At which biaxial strain in the (001) plane does the mean nearest-neighbour distance of CdFe2O4 (I4_1/amd) reach 2.008 Å, within 0.002 Å? This is answered with PBEsol calculations in VASP 6.6.1. The available settings are -2, -1, 0, +1 and +2 %. Runs at other values are not possible.

At +2 % the result is 2.034 Å. The value so far is too high. Since stretching a crystal usually moves its atoms apart, the next setting should lie on the side that corrects this, so the next run uses +1 %. It gives 2.025 Å. A linear estimate through the two latest runs points to about −0.9 %. Taking the nearest setting, −1 %, we obtain 2.007 Å. This is within the tolerance, so the search stops here.